The search varies the biaxial strain in the (111) plane until the band gap of AlF3 (ReO3 type) matches 7.486 eV within 0.010 eV, using PBEsol in VASP. Runs are possible at -0.75, 0, +0.75 and +1.5 % only.

The search begins at +1.5 %, which yields 7.404 eV. The opening run takes the outermost setting and falls short of the target. No setting lies further out, so the next candidate is 0 %. It gives 7.559 eV.

By a linear estimate from the last two runs, the target lies at about +0.71 %. At the nearest setting, +0.75 %, the result is 7.485 eV. This meets the target of 7.486 eV within the tolerance, so no further run follows.